The target is a lattice parameter a of 6.384 Å for PdPBr (P2_12_12_1), within 0.030 Å. We calculate with PBE in VASP 6.6.1 to locate the share of P replaced by As that gives it. Runs are available at 0, 25, 50, 75 and 100 % and at no other setting.

The first run, at 75 %, gives 5.907 Å. Too low so far. Lacking a direction from a single run, we calculate at 100 % and obtain 6.368 Å. The setting 100 % gives 6.368 Å and so meets the target. We stop after two runs.